This entry searches for the strain along [100] under uniaxial stress at which the mean nearest-neighbour distance of CuInS2 (P-4m2) is 2.329 Å, allowing 0.001 Å. PBEsol calculations in VASP supply the values. The setup allows runs at -2, -1, 0, +1 and +2 %, with no settings in between or beyond these.

The run at 0 % comes out at 2.336 Å. The value so far is too high. Since stretching a crystal usually moves its atoms apart, the next run moves to -2 %, which gives 2.329 Å. The result is within the tolerance, so no further runs are needed. The search took two runs in total.